We want to find the share of Sr replaced by Mg at which SrO (rock salt) has a shear modulus of 60.21 GPa, within 1.00 GPa. To find it, we use calculations with PBEsol, carried out in Quantum ESPRESSO 7.5. Calculations are available only at the following settings: 0, 25, 50 and 75 %.

At 75 %, the first calculation gives 88.86 GPa. Since the first run already sat at one end of the range of settings and its value was too high, the remaining candidates all lie on one side of it. Of these, 50 % comes next, and it gives 73.64 GPa. A linear estimate from the last two runs puts the target at about 28 %. The nearest setting we can use is 25 %, and it gives 65.06 GPa. If we draw a straight line through the last two results, it meets the target near 11 %. We run at 0 %, the closest setting available, and obtain 59.74 GPa. This is within the tolerance of the target, so the search ends here.